Finding the share of W replaced by Mo that gives WN (WC type) the wanted density

Using UPET with PET-OMat-S, I searched for the share of W replaced by Mo at which the density of WN (WC type) comes to 8.82 g/cm³, within 0.30 g/cm³. The runs are limited to the following settings: 0, 25, 50, 75 and 100 %.

Starting at 0 % gives 15.85 g/cm³. First run: an extreme setting, and the value is too high. There is nothing further out in that direction, so the search moves the other way. 25 % gives 14.16 g/cm³. The value is closer but not there yet, so 75 % is next. It gives 10.72 g/cm³. The last step went the right way but not far enough, so next is 100 %, further on. It gives 8.97 g/cm³. That is within the tolerance, so the search stops here.